Finding a crystal with a given density among crystals of space group C2

The question is which of 11 crystals of space group C2 has a density of 4.467 g/cm³. A tolerance of 0.200 g/cm³ is allowed. Each candidate is calculated one at a time with PBE in the unnamed plane-wave code.

Below, each candidate appears with its known mean atomic mass.

| candidate | mean atomic mass (u) |
|---|---|
| Cu2H3 | 26 |
| C | 12 |
| BeB2P3 | 21 |
| Se | 79 |
| Hf16N5 | 139 |
| ZnS4 | 39 |
| Cd2HgSe3 | 110 |
| B3P | 16 |
| Be2S3 | 23 |
| SiGe | 50 |
| CdS5 | 45 |

For crystals of space group C2, mean atomic masses and densities mostly rise together in earlier results. So a higher mean atomic mass points to a higher density. The choice follows this rule.

The first calculation is for Be2S3. It yields 2.368 g/cm³.

Too low. The next candidate needs a higher mean atomic mass. We take SiGe, at 50 u. The result is 3.892 g/cm³.

The value is too low. We choose Se, whose mean atomic mass is higher, at 79 u. It returns 4.406 g/cm³.

This crystal fits. The search is complete after three runs.